The share of Sr replaced by La is to be found at which SrSi2 (I4_1/amd) has a density of 4.820 g/cm³, within 0.080 g/cm³. Calculations are done with LDA in VASP. Runs can be performed at the following settings only: 0, 25, 50, 75 and 100 %.

At 0 %, the first result is 3.690 g/cm³.
An extreme setting was used first and produced a result below the target. Only one side of the range is left to search. 50 % gave 4.449 g/cm³.
A straight line through the two latest results meets the target at about 74 %. The setting 75 % is taken as nearest and gives 4.835 g/cm³.
The target of 4.820 g/cm³ is met within the tolerance. The search is complete after three runs.